Search for the biaxial strain in the (0001) plane at which ZrMo2N3 (P-3m1) reaches a target density

This section describes a search for the biaxial strain in the (0001) plane that brings the density of ZrMo2N3 (P-3m1) to 8.34 g/cm³, with a tolerance of 0.02 g/cm³. All runs use PET-MAD-S 1.6 in UPET 0.3.1. The available settings are limited to -2, -1, 0, +1 and +2 %, and no runs are possible at other values.

At 0 %, a value of 8.45 g/cm³ is obtained in the first run. The next setting is +2 %, since the value so far is too high and stretching a crystal usually lowers its density. The run with +2 % returns 8.22 g/cm³. The last two runs are joined by a straight line, which meets the target at roughly +1.0 %. A run at +1 %, the nearest available setting, yields 8.33 g/cm³. This result is accepted as within the tolerance, and the search is concluded.